Search over biaxial strain in the (0001) plane for a given minimum direct gap of Ca5ZnO6 (P-6m2)

The question is which biaxial strain in the (0001) plane brings the minimum direct gap of Ca5ZnO6 (P-6m2) to 4.833 eV, with a tolerance of 0.004 eV. It is answered with GLLB-SC calculations in GPAW. The calculations use geometries relaxed earlier with r2SCAN. Only the following settings can be computed: -1.5, 0, +1.5 and +3 %.

A first run at 0 % yields 4.891 eV. The value is too high. A single run gives no direction, so a second run follows at +1.5 %, giving 4.863 eV. Fitting a straight line to the last two results puts the target near +3.1 %. The run is made at +3 %, the nearest available setting, giving 4.833 eV. This meets the target within the tolerance. The search ends after three runs.